A volume per atom of 15.6 Å³, within 0.8 Å³, is wanted from one of 10 crystals of three elements. Calculations with r2SCAN+rVV10 in VASP test the candidates one after another.

The mean atomic mass is already known for each candidate.

| candidate | mean atomic mass (u) |
|---|---|
| AlIn3Sb4 (P3m1) | 107.3 |
| LaAsI6 (R3) | 121.9 |
| SrPb3O4 (I4mm) | 96.7 |
| SnPbF4 (P4/nmm) | 67.0 |
| Cd4Se3S (P4/mmm) | 89.8 |
| CaCO3 (R-3c) | 20.0 |
| GePb3Se4 (Pm) | 126.3 |
| CrMoO6 (Amm2) | 30.5 |
| MnFe2Co (P3m1) | 56.4 |
| Na2PtH4 (I4/mmm) | 35.0 |

Among crystals of three elements, those with a higher mean atomic mass mostly have a larger volume per atom, according to earlier results. The search follows this.

The first calculation, for LaAsI6, gives a volume per atom of 42.1 Å³. The value is too high. Next comes CrMoO6, whose mean atomic mass is lower, at 30.5 u. It gives 13.8 Å³. A straight line through the last two results puts the target at a mean atomic mass of about 36.3 u. The closest remaining candidate is Na2PtH4, at 35.0 u. It gives 12.4 Å³. The result for Na2PtH4 moved away from the target, against the rule of thumb. So mean atomic mass is not all that counts. The search goes on. Since the value is too low, the next candidate has a higher mean atomic mass. That is MnFe2Co, with 56.4 u. Its result is 9.9 Å³. The result for MnFe2Co went the wrong way. The mean atomic mass does not fully control the result. The search continues. Since the value is too low, the next candidate has a higher mean atomic mass. That is SnPbF4, with 67.0 u. Its result is 15.6 Å³. This is the crystal we looked for.